For CaMg2Sb2 (P-3m1), the maximum zone-centre phonon frequency without LO shift depends on the pressure. We look for the setting that gives 281.43 cm⁻¹, within 2.00 cm⁻¹, using LDA in GPAW 26.7.0. Only a fixed set of settings can be run: 0, 2, 4, 6 and 8 GPa.

The first run, at 0 GPa, gives 248.66 cm⁻¹.
The opening run, at one extreme of the settings, fell short of the target. Because of this, only settings on one side are left. We try 4 GPa next and obtain 270.15 cm⁻¹.
From the last two points, a straight line predicts the target at roughly 6.1 GPa. At 6 GPa, the nearest available setting, we get 280.50 cm⁻¹.
That is close enough to 281.43 cm⁻¹, and we can stop here.

Here are all the runs from this text, set out in order. The first row is the first run made.

```
pressure (GPa)  max. phonon at Γ, no LO shift (cm⁻¹)
0                                             248.66
4                                             270.15
6                                             280.50
```